The aim was to find, among 11 crystals of space group R-3, a crystal with a longitudinal speed of sound of 5.260 km/s within 0.200 km/s. Calculations used SevenNet-l3i5 in SevenNet, one candidate after another.

Earlier calculations give the mean nearest-neighbour distance of every candidate. These values are listed below.

| candidate | mean nearest-neighbour distance (Å) |
|---|---|
| La2TiPbO6 | 2.1260 |
| Lu3GaO6 | 2.0785 |
| Ti2SnPbO6 | 2.0014 |
| ZnIn2SiO6 | 1.9121 |
| Li2NbAsO6 | 1.9037 |
| Sc3GaO6 | 2.0494 |
| Sr2LaTaO6 | 2.1572 |
| CoCu5Sn6 | 2.5561 |
| Mg6TeSO12 | 1.8878 |
| InSbF6 | 2.0564 |
| Na2Pb6BiSbO12 | 2.2100 |

The choice of candidates followed a trend from earlier results for crystals of space group R-3. In these, the longitudinal speed of sound mostly falls as the mean nearest-neighbour distance rises. We began with La2TiPbO6, which gives 4.474 km/s. To raise the result, we chose Sc3GaO6, whose mean nearest-neighbour distance is smaller (2.0494 Å). This gives 7.531 km/s. A straight line through the last two results puts the target at a mean nearest-neighbour distance of about 2.1063 Å. Of the remaining candidates, Lu3GaO6 comes nearest (2.0785 Å). It gives 5.318 km/s. Its value matches 5.260 km/s within the tolerance, so this crystal is the one we looked for.